To find the volume per atom at which Te (Pm-3m) has a pressure of -2.7 GPa (within 0.6 GPa), I ran a series of revPBE calculations in VASP. The available settings are limited to 29.438, 30.776, 30.82, 32.114, 33.452 and 36.128 Å³, so the answer has to be taken from among these.

At 29.438 Å³, the calculation gives 8.0 GPa. Because a smaller volume means a higher pressure, and the current value is too high, the appropriate next step is 30.776 Å³. The run there gives 4.7 GPa.

A straight line through the last two runs reaches the target at about 33.776 Å³. The nearest available setting is 33.452 Å³, which gave -0.1 GPa. Drawing a straight line through the two most recent points puts the target near 34.901 Å³, so the next run is at 36.128 Å³, the closest setting available, and it yields -3.1 GPa. The result is within the tolerance, which ends the search after four runs.